The aim is to find the thickness of a film with (100) faces at which WO2 (rutile) has a density of states near the Fermi level of 0.362 states/eV per atom within 0.003 states/eV per atom, using LDA calculations in GPAW. Runs are available only at 4.9, 7.4, 9.9 and 12.3 Å.

A first calculation at 4.9 Å yields 0.523 states/eV per atom. The first result, obtained at the outermost setting, exceeds the target. All remaining settings therefore lie in one direction, and the next run, with 7.4 Å, gives 0.370 states/eV per atom. The step helped but did not suffice. At 9.9 Å, further along, the result is 0.363 states/eV per atom. The search is complete after three runs, since this value is within the tolerance.